Objective: one of 10 films that contain nitrogen with a surface energy of 2.688 J/m², to within 0.060 J/m². Method: SevenNet-l3i5+D3(BJ) in SevenNet 0.13.0, one candidate per run.

From earlier calculations, the candidates have the following mean nearest-neighbour distances:

| candidate | crystal structure | film | mean nearest-neighbour distance (Å) |
|---|---|---|---|
| Al5GaN6(10-10) | P31m | 14.1 Å | 1.8656 |
| Sr2NF(11-20) | R-3m | 5.7 Å | 2.4736 |
| WN2(11-20) | P-6m2 | 7.2 Å | 1.5889 |
| AlN(10-10) | wurtzite | 13.5 Å | 1.8529 |
| AlGa2N3(11-20) | P3m1 | 4.7 Å | 1.8607 |
| YSc2In2N5(100) | C2/m | 4.7 Å | 2.1015 |
| ScGaIn2N4(11-20) | R-3m | 8.0 Å | 2.1241 |
| YSc2In3N6(100) | C2/m | 20.9 Å | 2.2762 |
| Ge3N4(0001) | P6_3/m | 7.7 Å | 1.8057 |
| AlCuNCl(11-20) | P3m1 | 6.5 Å | 1.9513 |

For films that contain nitrogen, a lower surface energy is mostly found together with a larger mean nearest-neighbour distance, according to earlier results. Candidates are chosen accordingly.

Initial candidate: Sr2NF(11-20), with 1.222 J/m². The result is too low. Next is a crystal with a smaller mean nearest-neighbour distance: Al5GaN6(10-10), with 1.8656 Å. It gives 2.698 J/m². The crystal therefore matches the target of 2.688 J/m² within tolerance, after two runs.